**Finding the number of layers that gives TiPBr (P3m1) a chosen energy above the bulk**

The aim is to find the number of layers giving TiPBr (P3m1) an energy above the bulk of 0.467 J/m², accurate to 0.004 J/m². Each run is an r2SCAN+D3(BJ) calculation in the unnamed code. The runs are restricted to 1, 2, 3 and 5 layers. No other settings can be used.

The search begins with a run at 3 layers, giving 0.438 J/m². This is below the target. With only one point, the direction is not yet clear, so we try 1 layer next, which gives 0.384 J/m². The direction was wrong. A run on the other side, at 5 layers, gives 0.466 J/m². That is within the tolerance, and the search is complete.